### Searching crystals that contain tantalum for a target formation energy

Which of these 14 crystals that contain tantalum has a formation energy of −0.786 eV/atom, within 0.040 eV/atom? We calculate the formation energy one candidate at a time with PET-OMat-S in UPET. From previous calculations we know the mean nearest-neighbour distance for every candidate. Here they are:

| candidate | mean nearest-neighbour distance (Å) |
|---|---|
| Ta2NbMoP4 (P3m1) | 2.52 |
| TaNbAsP (Pmm2) | 2.56 |
| Ta5NbC6 (Pmmm) | 2.23 |
| TaNb2N3 (P-62m) | 2.22 |
| ZrTiTaN3 (P3m1) | 2.19 |
| TiTaAl10 (P312) | 2.80 |
| TiTaSi2Ge2 (F222) | 2.59 |
| TaInS2 (P6_3/mmc) | 2.58 |
| TiTaW2 (Cmm2) | 2.75 |
| HfTa6NbSi8 (Amm2) | 2.67 |
| ZrTaCu2 (Pmma) | 2.59 |
| YTaP2Cl2 (R-3m) | 2.59 |
| Ta4AsP3 (C2) | 2.54 |
| TaWMo2N4 (Amm2) | 2.19 |

We lean on earlier results for crystals that contain tantalum, in which a larger mean nearest-neighbour distance mostly goes together with a higher formation energy.

The search opens with HfTa6NbSi8. Its formation energy is −0.300 eV/atom. The value is too high, so we went for Ta2NbMoP4, which has a smaller mean nearest-neighbour distance of 2.52 Å. It gives −0.864 eV/atom. A straight line through the last two results puts the target at a mean nearest-neighbour distance of about 2.54 Å. Of the candidates left, Ta4AsP3 comes closest, with 2.54 Å, and it gives −0.811 eV/atom. So this is the crystal we were looking for, and the search ends after three runs.